## Screening of crystals that contain hafnium for a target band gap

Which of 10 crystals that contain hafnium has a band gap of 5.4 eV within 0.2 eV? To answer this, the band gap was calculated candidate by candidate using r2SCAN in VASP. Prior to these calculations, the crystal structures were relaxed with PBE. Known values of the mean atomic mass for the candidates are as follows.

| candidate | structure | mean atomic mass (u) |
|---|---|---|
| Zr2HfN3 | P-3m1 | 67 |
| HfSiO4 | R-3m | 45 |
| Hf5Ta3Si8 | Pmm2 | 104 |
| ZrHf2GeO8 | C222 | 54 |
| Hf2Ti3Nb3Si8 | Pmm2 | 63 |
| Hf3CoRu2As3 | Amm2 | 113 |
| Hf2In2O7 | C2/m | 64 |
| ZrHf3O8 | Immm | 63 |
| HfSnO4 | P2/c | 60 |
| HfTiSi4 | F222 | 56 |

The choice of candidates relied on earlier results for crystals that contain hafnium, in which the band gap is mostly smaller where the mean atomic mass is higher.

1. The first candidate is HfSnO4, with a band gap of 3.8 eV.
2. Too low. Moving to a lower mean atomic mass, the next candidate is ZrHf2GeO8 (54 u), which yields 4.4 eV.
3. The result is too low. The next candidate, HfSiO4, has a lower mean atomic mass (45 u) and gives 5.3 eV.

The result matches the target of 5.4 eV within the tolerance, so this is the crystal sought.